At which strain along [11-20] under uniaxial stress does the transverse strain of MgZnO2 (P-3m1) reach 0.6 %, within 0.1 %? We answer this with calculations using rigid-ion Morse in LAMMPS 22 Jul 2025. The calculations can be done only at -2.4, -1.2, +1.2 and +2.4 %.

The first setting tried is +2.4 %. It yields −0.6 %. The last result was too low. The next step follows from the fact that a crystal that is stretched in one direction usually shrinks across it. We therefore try −1.2 %. The run gives 0.3 %.

By a straight line through the last two points, the target lies at about −2.4 %. We run at −2.4 %, the nearest setting. This gives 0.6 %. The value lies within the tolerance. We stop after three runs.